The task is to find, among 14 crystals of three elements, a crystal whose mean nearest-neighbour distance lies within 0.040 Å of 2.550 Å. Candidates are calculated one after the other with PBEsol in Quantum ESPRESSO 7.5.

The following table lists the candidates and their mean atomic masses, which are already known.

```
candidate  structure  mean atomic mass (u)
RbSbF6           R-3                    40
GaInTe3          R32                   113
Cs2ZrCl6       Fm-3m                    63
Hf2CS       P6_3/mmc                   100
TiSi2C3        I-4m2                    23
AlMoN2          P3m1                    38
Ge2Pb3Se5       R-3m                   116
SiSn3C4        P-43m                    54
Zr2CO         P4/mmm                    53
MgCd2S3        I-4m2                    58
La3AlC         Pm-3m                    91
NbAlCu2      Heusler                    62
YSc2N3          C2/m                    37
CaCdSn         P-62m                    90
```

Earlier results for crystals of three elements show that those with a higher mean atomic mass mostly have a larger mean nearest-neighbour distance. This guides the choice of the next candidate.

The search starts with RbSbF6, which gives a mean nearest-neighbour distance of 2.047 Å.

With the value too low, a candidate with a higher mean atomic mass follows. CaCdSn, whose mean atomic mass is 90 u, gives 3.007 Å.

The last two results, joined by a straight line, point to a mean atomic mass of about 66 u. Running Cs2ZrCl6 (63 u), the nearest remaining, gives 2.727 Å.

According to a straight line through the last two results, a mean atomic mass of about 46 u should meet the target. The closest of the remaining crystals is Zr2CO, with 53 u, which gives 2.297 Å.

A straight line through the last two results puts the target at a mean atomic mass of about 59 u. Of the candidates left, MgCd2S3 comes nearest (58 u), and it gives 2.486 Å.

This is too low, so a crystal with a higher mean atomic mass is next: NbAlCu2, whose mean atomic mass is 62 u. It gives 2.615 Å.

Taken together, the results so far and the rule that guided the search place the mean atomic mass of the wanted crystal between 58 u and 62 u. None of the candidates still untried falls within that interval, so the search ends here after six runs. The closest result was that of MgCd2S3, at 2.486 Å.